At which strain along [100] under uniaxial stress does the volume per atom of ZnSiN2 (Pna2_1) come to 10.31 Å³, within 0.01 Å³? This is answered with MACE-MPA-0+D3(BJ) in MACE. The available runs are limited to -1.5, -0.75, 0, +0.75 and +1.5 %.

A first run is made at +1.5 %. The result is 10.47 Å³. So far the value is too high. It is known that stretching a crystal usually gives it more volume. The search therefore moves to 0 %, which gives 10.39 Å³. A linear estimate from the last two runs puts the target near -1.50 %. The closest available setting is -1.5 %, which gives 10.31 Å³. With this, the target is reached. Three runs were needed in total.